For Hf6CN3 (Pm), the biaxial strain in the (100) plane is sought at which the volume per atom comes to 13.801 Å³, with a tolerance of 0.030 Å³. Each run uses r2SCAN as implemented in VASP 6.6.1. The available runs are restricted to the settings -1.5, -0.75, 0, +0.75 and +1.5 %.

A first calculation at 0 % gives 13.977 Å³.

As the current value is too high and stretching a crystal usually gives it more volume, the search moves to -0.75 %. The result there is 13.815 Å³.

The value is within the tolerance of the target, so the search stops here, after two runs in total.